## Finding the strain along [11-20] under uniaxial stress at which ZnHgS2 (P3m1) reaches a target uniaxial stress

This section seeks the strain along [11-20] under uniaxial stress that brings the uniaxial stress of ZnHgS2 (P3m1) to -1.12 GPa, within 0.10 GPa. The calculations are done with PBE in VASP. Within this work, runs are possible at -2, -1, +1 and +2 % and at no other settings.

With -1 % as the first setting, the result is -0.57 GPa.

It is known that more stretching needs more tensile stress. With the present value too high, the next run therefore uses -2 %, which yields -1.16 GPa.

Here the tolerance is met, and the search stops after two runs in total.